**Which strain along [11-20] under uniaxial stress yields the wanted phonon-limited resistivity at 300 K for PdTe2 (CdI2 type)**

At what strain along [11-20] under uniaxial stress does PdTe2 (CdI2 type) have a phonon-limited resistivity at 300 K of 17.4 μΩ cm, within 0.1 μΩ cm? PBEsol runs in the unnamed plane-wave code are used to find out. At -4.5, -3, -1.5 and 0 % a run is possible, and at no other setting.

Run one: 0 %, giving 17.9 μΩ cm.

Already at an end of the range, the first run gave a value that is too high. That leaves settings on one side only. Next is −1.5 %, which gives 17.8 μΩ cm.

The change helped but did not suffice. At −3 %, further along, the value is 17.2 μΩ cm.

No setting hits the target. −3 % and −1.5 % are neighbours, and 17.4 μΩ cm lies between their results, but neither result is within the tolerance. Closest is −3 %, with 17.2 μΩ cm. A straight line between the two reaches 17.4 μΩ cm at about −2.5 %.